# Finding the strain along [110] under uniaxial stress that gives W (Pm-3n) a set mean nearest-neighbour distance

We sought the strain along [110] under uniaxial stress at which the mean nearest-neighbour distance of W (Pm-3n) reached 2.583 Å to within 0.001 Å, using spline MEAM calculations in LAMMPS 22 Jul 2025. The search was limited to the settings for which runs were possible, namely -1.5, -1, -0.5 and 0 %.

We started at 0 %, which gave 2.587 Å. −0.5 % came next and gave 2.584 Å. It was chosen because the value had been too high and stretching a crystal usually moves its atoms apart. The value was within the tolerance, which ended the search.